## Selection by density of states near the Fermi level within a set of crystals that contain cobalt

Among 11 crystals that contain cobalt, the crystal with a density of states near the Fermi level of 0.71 states/eV per atom, within 0.03 states/eV per atom, was searched for by calculating candidates individually with PBE in GPAW 26.7.0 with local orbitals. Prior to these calculations, all structures were relaxed with PBEsol.

Below, the candidates are listed together with their previously known mean atomic mass.

```
candidate              mean atomic mass (u)
CoSb2 (Pnnm)                            101
TiTaNb2Co4 (Amm2)                        81
Ta2Co5Ir (Amm2)                         106
CoSi (NiAs type)                         44
MnCoPb (half-Heusler)                   107
MnCo2Si (Heusler)                        50
MnCo (CsCl type)                         57
CoSi (CsCl type)                         44
Co3Au3Sn2 (Pmm2)                        126
CoSi (P6_3/mmc)                          44
YCo5 (P6/mmm)                            64
```

Among crystals that contain cobalt, earlier results show that a higher mean atomic mass generally goes with a higher density of states near the Fermi level. This trend guided the choice of candidates.

The first candidate, Co3Au3Sn2, gave a density of states near the Fermi level of 1.07 states/eV per atom.

The result lies above the target. The next candidate, CoSb2, has a lower mean atomic mass (101 u) and gave 0.31 states/eV per atom.

Linear estimation from the two most recent results points to a mean atomic mass of about 114 u. Among the remaining crystals, MnCoPb, with 107 u, is closest and gave 1.01 states/eV per atom.

A linear estimate based on the two latest results puts the target near a mean atomic mass of 104 u. The nearest remaining candidate is Ta2Co5Ir, with 106 u, which yielded 0.85 states/eV per atom.

On the basis of the results obtained so far and the rule that guided the search, the sought crystal should have a mean atomic mass between 101 u and 106 u. None of the untried candidates falls within this range. The closest value found was that of Ta2Co5Ir, at 0.85 states/eV per atom.